The goal is the thickness of a film with (11-20) faces at which B2SbP (P3m1) has a mean nearest-neighbour distance of 1.9859 Å, to within 0.0020 Å. Each run uses PBE in VASP. The available settings are 3.5, 5.2, 6.9 and 8.7 Å. No others can be computed.

The first run, at 6.9 Å, gives 1.9923 Å. The result lies above the target. Which way to move is not yet clear, so a second run follows at 8.7 Å. It gives 2.0053 Å.

The last step went the wrong way. So we try 3.5 Å, on the other side, and get 1.9371 Å. The target is crossed somewhere between 3.5 Å and 6.9 Å. A run at 5.2 Å gives 1.9871 Å. Close enough to the target of 1.9859 Å. The search ends after four runs.

The following table gathers the runs above in the order made.

| thickness (Å) | mean nearest-neighbour distance (Å) |
|---|---|
| 6.9 | 1.9923 |
| 8.7 | 2.0053 |
| 3.5 | 1.9371 |
| 5.2 | 1.9871 |